A target volume per atom among crystals of three elements

We searched 14 crystals of three elements for a volume per atom of 23.1 Å³ (tolerance 0.7 Å³), calculating one candidate after another with PBEsol in VASP 6.6.1.

The table lists the known mean atomic mass of every candidate.

| candidate | structure | mean atomic mass (u) |
|---|---|---|
| Pb8Se5S3 | Pm | 134.3 |
| HfSi2N4 | P2_1/m | 41.5 |
| NaInH4 | R-3m | 23.6 |
| Hf2VC3 | P-3m1 | 74.0 |
| CrFeO3 | R32 | 31.2 |
| Cs2NaI3 | P-3m1 | 111.6 |
| CaZn2Ge2 | P4/nmm | 63.2 |
| Si14GePb | P-4m2 | 42.1 |
| YScN2 | P4/nmm | 40.5 |
| HfSnO4 | P2_1/c | 60.2 |
| HgSn4S5 | I4/mmm | 83.6 |
| CdWN2 | P6_3/mmc | 81.1 |
| Ni4SiGe3 | Cm | 60.1 |
| In2CS | R-3m | 68.4 |

Earlier results for crystals of three elements suggest that the volume per atom is mostly larger where the mean atomic mass is higher, and the search uses this as a guide.

First up is CrFeO3: its volume per atom comes out at 9.5 Å³.

Too low. A higher mean atomic mass should help, so Hf2VC3 (74.0 u) comes next, giving 11.0 Å³.

Below the target, hence a higher mean atomic mass: Cs2NaI3, with 111.6 u, gives 47.1 Å³.

A straight line through the last two results puts the target at a mean atomic mass of about 86.6 u. Of those left, HgSn4S5 comes nearest (83.6 u), and it gives 22.9 Å³.

This is the crystal sought, so the search ends here.